At which pressure does the minimum direct gap of ZrO2 (fluorite) reach 3.77 eV, to within 0.01 eV? We answer this with PBE calculations in FLEUR MaX-R8.1. Keep in mind that runs can be done only at 0, 2, 4 and 6 GPa.

At 0 GPa, the first result is 3.74 eV.

An extreme setting was used first, and the result was too low. The remaining candidates all lie on one side of it. Next is 4 GPa, with a result of 3.80 eV.

A linear estimate from the last two runs puts the target near 2.0 GPa. We run at 2 GPa, the closest setting available, and get 3.77 eV.

That is close enough to the target of 3.77 eV, and the search stops.

The runs described above are listed here in the sequence in which they were done.

```
pressure (GPa),minimum direct gap (eV)
0,3.74
4,3.80
2,3.77
```